# Finding the biaxial strain in the (100) plane that gives BaSrRu2O6 (Amm2) a target density of states near the Fermi level

For BaSrRu2O6 (Amm2), the biaxial strain in the (100) plane giving a density of states near the Fermi level of 0.63 states/eV per atom within 0.01 states/eV per atom is sought through PBE calculations in VASP 6.6.1. The accessible settings are limited to -1.5, -0.75, 0, +0.75 and +1.5 %.

A first calculation at 0 % returns 0.61 states/eV per atom. The value falls short of the target. Since a single run gives no direction, we try +1.5 % next, obtaining 0.57 states/eV per atom. The linear estimate from the last two runs is about −0.75 %. At −0.75 %, nearest to it, the result is 0.63 states/eV per atom. Since this matches the target of 0.63 states/eV per atom within the tolerance, no further runs are needed.